### How we set the lattice parameter a of AlGa4As4P (Imm2) by changing the share of Ga replaced by In

The question was at which share of Ga replaced by In the lattice parameter a of AlGa4As4P (Imm2) would reach 4.0839 Å, within 0.0100 Å, and we answered it with r2SCAN calculations in VASP. Only the settings 0, 25, 50, 75 and 100 % are admissible for the calculations.

At 0 %, the starting point, the calculation gave 3.9811 Å. That first run, at the outermost setting, gave a value that was too low. Nothing lay past it, so we went the other way to 50 %, and the result was 4.0907 Å. That landed within the tolerance, which ended the search. Between the runs, an interpolation put exactly 4.0839 Å at roughly 46.9 %.